## Which of the copper-doped crystals reaches the wanted substitution energy

This section describes a search among 13 copper-doped crystals for a substitution energy of 2.3 eV, within a tolerance of 0.1 eV. Each candidate was calculated in turn with MACE-MPA-0 as implemented in MACE 0.3.16. From earlier calculations, the distance to the site's neighbours of each candidate is known. We list these values here.

```
candidate  crystal structure                      defect  mean distance to neighbours (Å)
Mg5ZnO6                 P2/m  Cu-doped, cell of 48 atoms                            2.197
CoNiSi4                 R-3m  Cu-doped, cell of 24 atoms                            2.416
Co3NiSi4                  R3  Cu-doped, cell of 32 atoms                            2.553
PdPb2                 I4/mcm  Cu-doped, cell of 24 atoms                            2.986
Li2CoCl4                Cmmm  Cu-doped, cell of 28 atoms                            2.488
TiZn2O4               P4_122  Cu-doped, cell of 28 atoms                            2.000
CdAs2                 I4_122  Cu-doped, cell of 24 atoms                            2.534
La2GaIn               P4/mmm  Cu-doped, cell of 32 atoms                            3.238
Pd2Ir              CdI2 type  Cu-doped, cell of 27 atoms                            2.749
SiS2                   I-42d  Cu-doped, cell of 24 atoms                            2.222
Zn2CdS3                 P3m1  Cu-doped, cell of 24 atoms                            2.304
FeNiB2                  Amm2  Cu-doped, cell of 24 atoms                            2.185
ZrAg5                 P4/mmm  Cu-doped, cell of 24 atoms                            2.954
```

For copper-doped crystals, earlier results indicate that the substitution energy is mostly lower where the distance to the site's neighbours is larger. The choice of candidates follows this trend.

Starting with Cu-doped FeNiB2, we obtain a substitution energy of 0.9 eV. The result falls short of the target, which points to a crystal with a smaller distance to the site's neighbours. For Cu-doped TiZn2O4, with 2.000 Å, the value is 2.3 eV. This crystal satisfies the target of 2.3 eV, which ends the search.